Among 12 crystals of space group R-3m that contain selenium, the search is for a crystal with a minimum optical phonon frequency of 81.4 cm⁻¹, allowing 1.0 cm⁻¹. Each candidate's minimum optical phonon frequency is computed in turn with MACE-MPA-0+D3(BJ) in MACE.

The table below gives the known mean atomic mass of every candidate.

| candidate | mean atomic mass (u) |
|---|---|
| Bi2Se3 | 131.0 |
| Bi3SbSe6 | 122.3 |
| Sc2Se3 | 65.4 |
| MgAl2Se2S2 | 42.9 |
| Sb2Te2Se | 115.5 |
| As2Te2Se | 96.8 |
| MnBi2Te2Se2 | 126.6 |
| Sb2TeSe2 | 105.8 |
| P2Te2Se | 79.2 |
| Mg2TeSe | 63.8 |
| Sb2Se3 | 96.1 |
| NaTlSe2 | 96.3 |

Previous results for crystals of space group R-3m that contain selenium reveal that the mean atomic mass and the minimum optical phonon frequency tend to move in opposite directions, those with a higher mean atomic mass mostly having a lower minimum optical phonon frequency. This helps to narrow the search.

The search starts with Bi3SbSe6, which gives 43.9 cm⁻¹. With the value below the target, Mg2TeSe is chosen for its lower mean atomic mass of 63.8 u. Its result is 81.5 cm⁻¹. The result identifies this crystal as the one sought, which concludes the search.